Aim: find which of 8 crystals of space group C2/m that contain carbon has a density of states near the Fermi level of 0.30 states/eV per atom, within 0.01 states/eV per atom. The density of states near the Fermi level is calculated with PBEsol in FLEUR MaX-R8.1, one candidate at a time. The crystal structures were relaxed beforehand with r2SCAN, a different method. Known mean atomic mass of the candidates:

| candidate | mean atomic mass (u) |
|---|---|
| Cr2Mo2C3 | 47.42 |
| HfTiNb2C4 | 57.53 |
| HfNb2MoC4 | 63.54 |
| ZrTa3C4 | 85.26 |
| Ta3W2C5 | 97.06 |
| Ta3Nb2C5 | 78.87 |
| TiNb4CN4 | 48.75 |
| HfTa3C4 | 96.17 |

Earlier data on crystals of space group C2/m that contain carbon: mean atomic mass and density of states near the Fermi level mostly move in opposite directions. So a higher mean atomic mass points to a lower density of states near the Fermi level. This guides the selection. TiNb4CN4 is calculated first. The density of states near the Fermi level is 0.41 states/eV per atom. Above the target. Next candidate: HfNb2MoC4, with a higher mean atomic mass of 63.54 u. Result: 0.43 states/eV per atom. This step went away from the target, although the rule of thumb said otherwise. So the mean atomic mass does not explain everything. HfNb2MoC4 is set aside, and the search continues. Since the value is too high, we move to a crystal with a higher mean atomic mass, namely ZrTa3C4 at 85.26 u. Its result is 0.30 states/eV per atom. This is the crystal we were looking for. No further candidate is needed.